Strain along [001] under uniaxial stress as a means to set the uniaxial stress of NiPt3Si2Ge2 (Pm)

This section finds the strain along [001] under uniaxial stress at which NiPt3Si2Ge2 (Pm) has a uniaxial stress of -1.725 GPa, within 0.300 GPa. The runs use revPBE in SIESTA. The available runs are limited to -2.4, -1.2, +1.2 and +2.4 %.

The search starts at +2.4 %. This gives 2.769 GPa. So far the value is too high. It is known that more stretching needs more tensile stress. The search therefore moves to +1.2 %, which gives 1.474 GPa. The target is not yet reached, though the step went the right way. The next run at -1.2 % gives -1.565 GPa. This meets the target of -1.725 GPa within the tolerance. The search is complete.